# Search over biaxial strain in the (100) plane for the target density of Sr2InPd2 (C2/c)

Runs with SevenNet-0 in SevenNet 0.13.0 determine at which biaxial strain in the (100) plane the density of Sr2InPd2 (C2/c) equals 6.324 g/cm³, within 0.010 g/cm³. Only the settings 0, +1.5, +3 and +4.5 % are available for runs.

The first run, at +1.5 %, gives 6.261 g/cm³. The value so far is too low. Since stretching a crystal usually lowers its density, the search moves to 0 %, which gives 6.320 g/cm³. This value falls within the tolerance, and the search concludes.